Screening crystals of space group P4mm by maximum zone-centre phonon frequency without LO shift

Goal: a maximum zone-centre phonon frequency without LO shift of 751 cm⁻¹, to within 20 cm⁻¹. The candidates are 9 crystals of space group P4mm. MACE-MPA-0 calculations in MACE 0.3.16 are run for one at a time. From earlier calculations, we already have the mean nearest-neighbour distance for each candidate:

```
candidate,mean nearest-neighbour distance (Å)
ScNb3Al12,2.76
KSc2TaO6,2.08
InCu9SnSb,2.73
CoCu2Mo,2.56
Al3Ni2Au3,2.59
Nb3Mo3C4,2.12
MnNi9PtRu,2.53
Fe2Pd3Pt3,2.75
FeNi4Cu2Pt,2.52
```

Earlier results for crystals of space group P4mm show a trend. Those with a larger mean nearest-neighbour distance mostly have a lower maximum zone-centre phonon frequency without LO shift. This guides the choice. Candidate one is Nb3Mo3C4. Its calculated maximum zone-centre phonon frequency without LO shift is 673 cm⁻¹. The value is below the target. Next is KSc2TaO6, with a smaller mean nearest-neighbour distance of 2.08 Å. It gives 759 cm⁻¹. That is close enough to 751 cm⁻¹. The search ends after two runs.